This page records a search among 13 crystals that contain antimony for a band gap of 3.519 eV, with a tolerance of 0.070 eV. Each candidate is calculated in turn with LAK in VASP. The geometries used here come from an earlier relaxation with r2SCAN. Below, each candidate is listed with its known mean atomic mass.

| candidate | structure | mean atomic mass (u) |
|---|---|---|
| Y4Sb2Te3 | P-43m | 109.10 |
| Al5GaSb3As3 | P3m1 | 66.22 |
| ZnSnSb2 | I-42d | 106.90 |
| SnSb2Te4 | I-4m2 | 124.66 |
| Ga3In2Sb5 | Imm2 | 104.76 |
| AlSbO4 | P3_121 | 35.46 |
| Al2GaSb3 | Imm2 | 81.49 |
| AgSbSe2 | P4/mmm | 96.89 |
| PbSbS2Br | C2/m | 94.60 |
| Ti3Sb | Pm-3n | 66.34 |
| GaAlSb2 | Cm | 85.06 |
| LaPd2Sb2 | P4/nmm | 119.05 |
| Na2AgSbBr6 | Fm-3m | 75.50 |

In earlier work on crystals that contain antimony, the band gap has generally been smaller where the mean atomic mass is higher, so we pick candidates with that in mind. The first candidate is Ti3Sb, and its band gap comes out as 0.000 eV. The result is too low. Choosing a lower mean atomic mass, we take AlSbO4, whose mean atomic mass is 35.46 u, and get 3.542 eV. That makes this the crystal we were after, and the search is complete.